The question addressed here is what share of Zn replaced by Mg gives Zn3CdSeS3 (R3m) a formation energy of −0.89 eV/atom, to within 0.03 eV/atom. Each step is a calculation with r2SCAN, carried out in GPAW 26.7.0. The available settings are limited to 0, 33.3, 66.7 and 100 %.

A first calculation at 66.7 % returns −1.24 eV/atom. This is too low, and a single run does not show which direction to take, so a second run is made at 100 %. It gives −1.41 eV/atom. The last step went the wrong way, so the next run is at 33.3 %, on the other side. It gives −1.07 eV/atom. Moving further in the same direction, to 0 %, gives −0.90 eV/atom. The value is accepted, being within the tolerance, and the search ends.